# A search among crystals that contain sulfur for a given formation energy

The question here is which of 9 crystals that contain sulfur has a formation energy of −1.675 eV/atom, within 0.040 eV/atom, where the formation energy is calculated with PBEsol in VASP one candidate at a time.

Each candidate's mean atomic mass is known in advance, as shown in the following table.

| candidate | structure | mean atomic mass (u) |
|---|---|---|
| K2ZnS2O6 | R-3m | 27.6 |
| ScAgTeS | I2_12_12_1 | 78.1 |
| Hg4Te2SeS | Aem2 | 146.1 |
| Al2SeS2 | Imm2 | 39.4 |
| Ta3SnS6 | P6_3/mcm | 85.4 |
| GeBi2Te2S2 | I-4m2 | 115.7 |
| KGaTeS | R3m | 67.1 |
| Cd3HgSe3S | R3m | 100.8 |
| Ge2SnS3 | P4/mmm | 60.0 |

Since earlier results for crystals that contain sulfur show that those with a higher mean atomic mass mostly have a higher formation energy, we let the mean atomic mass guide which candidate comes next. For Cd3HgSe3S, the first candidate, the calculation yields −0.472 eV/atom. Because the result is too high, we choose K2ZnS2O6 next, whose mean atomic mass of 27.6 u is lower. Its value is −1.660 eV/atom. This is the crystal we were looking for, so the search ends here, after two runs.